Which of 9 crystals of space group R-3c has a density of states near the Fermi level of 0.203 states/eV per atom, within 0.030 states/eV per atom? To find out, the density of states near the Fermi level is calculated for one candidate at a time with r2SCAN in the unnamed code. Each candidate's mean nearest-neighbour distance is available from earlier calculations, and the table that follows sets these values side by side.

<table>
<tr><th>candidate</th><th>mean nearest-neighbour distance (Å)</th></tr>
<tr><td>ScTiO3</td><td>2.015</td></tr>
<tr><td>Ag2Br3</td><td>2.773</td></tr>
<tr><td>Zr3N</td><td>2.265</td></tr>
<tr><td>Na2H3</td><td>2.231</td></tr>
<tr><td>K2Br3</td><td>3.228</td></tr>
<tr><td>Na2Br3</td><td>2.934</td></tr>
<tr><td>Ag2F3</td><td>2.279</td></tr>
<tr><td>TiBiO3</td><td>2.094</td></tr>
<tr><td>Zr3O</td><td>2.270</td></tr>
</table>

The choice of candidates is guided by what earlier results show for crystals of space group R-3c, namely that those with a larger mean nearest-neighbour distance mostly have a higher density of states near the Fermi level.

For the first candidate, Zr3O, the density of states near the Fermi level is found to be 0.375 states/eV per atom.

That result is too high, so a crystal with a smaller mean nearest-neighbour distance comes next: TiBiO3, whose mean nearest-neighbour distance is 2.094 Å. It gives 0.374 states/eV per atom.

Because the last value is too high, the next candidate should have a smaller mean nearest-neighbour distance. ScTiO3, at 2.015 Å, is chosen and yields 0.163 states/eV per atom.

The results gathered so far, read alongside the rule that steered the search, point to a mean nearest-neighbour distance somewhere between 2.015 Å and 2.094 Å for the crystal we are looking for. None of the remaining candidates lies in that range, so the search stops here. Of all the crystals computed, ScTiO3 came nearest, at 0.163 states/eV per atom.